## A crystal with a target Drude plasma energy among crystals that contain zirconium

The target is a Drude plasma energy of 6.67 eV, within 0.10 eV, among 9 crystals that contain zirconium. Each candidate's Drude plasma energy is calculated in turn with PBEsol in VASP.

Below is the volume per atom of each candidate, taken from earlier calculations.

```
candidate	volume per atom (Å³)
ZrNbB4 (Immm)	9.557
Zr2HfC3 (I4/mmm)	12.563
Zr2Ir (I4/mcm)	19.693
LiZr (CsCl type)	18.317
ZrHfN2 (R3m)	14.654
LuZrN2 (R-3m)	12.314
ZrAl2Ru3 (P-3m1)	14.459
LaZrN2 (R-3m)	14.242
Zr2HfN3 (Immm)	11.647
```

The choice of candidates rests on earlier results for crystals that contain zirconium: those with a larger volume per atom mostly have a lower Drude plasma energy.

1. The search begins with LiZr, whose Drude plasma energy is 4.36 eV.
2. Since the value is too low, the next choice is ZrAl2Ru3, whose volume per atom is smaller at 14.459 Å³. The result is 4.47 eV.
3. That is too low, so the next candidate has a smaller volume per atom: ZrNbB4, at 9.557 Å³. It gives 6.63 eV.

So this crystal is the one that was wanted, and no further candidates need to be checked.